To find the biaxial strain in the (001) plane that brings the effective electron mass of HfO2 (Pca2_1) to 1.87 mₑ (within 0.02 mₑ), I ran a series of PBE calculations with VASP. For this one, runs can be done at -2, -1, 0, +1 and +2 % and nowhere in between.

A first calculation at +1 % comes out at 1.92 mₑ.

Too high, but a single run doesn't show the trend. A second run at 0 % gives 2.01 mₑ.

A linear estimate from the last two runs says about +1.6 %. So the next run is at +2 %, the nearest available, giving 1.84 mₑ.

Neither +1 % nor +2 % is within the tolerance, although the target of 1.87 mₑ sits between their results and no setting lies between them. The closest result belongs to +2 %: 1.84 mₑ. A linear estimate places the target at about +1.6 %.